Which biaxial strain in the (100) plane gives Ti6CN5 (C2/m) a mean nearest-neighbour distance of 2.105 Å, within 0.001 Å, is the question here, and calculations with GFN1-xTB in tblite settle it. We restrict the runs to 0, +0.75, +1.5 and +2.25 %, and no intermediate settings are computed.

The search starts at 0 %, where the result is 2.090 Å.

The search now has a value that is too low. Because stretching a crystal usually moves its atoms apart, it turns to +1.5 %, and this run produces 2.103 Å.

Still short of the target after a step in the right direction, the search proceeds to +2.25 % and finds 2.109 Å.

The target of 2.105 Å falls between the results for +1.5 % and +2.25 %, and no setting lies between these two. Neither result is within the tolerance. The best available choice is +1.5 %, with 2.103 Å, while a straight line between the two results reaches the target at about +1.75 %.